### Finding the pressure that gives ZrSnSeS3 (P3m1) a target lattice parameter a

The aim of this search is to find the pressure at which the lattice parameter a of ZrSnSeS3 (P3m1) reaches 3.664 Å, within 0.005 Å. Each run is a PBE+D3(BJ) calculation in GPAW 26.7.0. Runs are available only at the following settings: 0, 1.5, 3, 4.5 and 6 GPa.

A first run is made at 0 GPa. It gives 3.673 Å. Because pressure usually shortens the lattice parameters, and the value so far is too high, the workflow moves to 3 GPa. This run gives 3.626 Å. The target falls between the results for 0 GPa and 3 GPa, so a setting between them is chosen next: 1.5 GPa, which gives 3.649 Å. At this point the search stops with no match. The results for 0 GPa and 1.5 GPa enclose the target of 3.664 Å, but both lie outside the tolerance, and no setting exists between them. The closest result belongs to 0 GPa, which gives 3.673 Å. A straight line through the two results meets the target at about 0.6 GPa.